Which share of Ga replaced by Al gives Ga2CdS4 (I-4) a band gap of 2.686 eV, within 0.030 eV? Runs with WC in GPAW 26.7.0 settle it. All crystal structures had been relaxed with r2SCAN before these calculations. Only 0, 25, 50, 75 and 100 % are available as settings for the runs.

The first run, at 75 %, gives 2.452 eV. Since one run cannot tell which way raises the value, the next run is at 25 %, giving 2.226 eV. Since the step went the wrong way, 100 % on the other side is next. It gives 2.665 eV. The result is close enough to 2.686 eV, and the search ends here.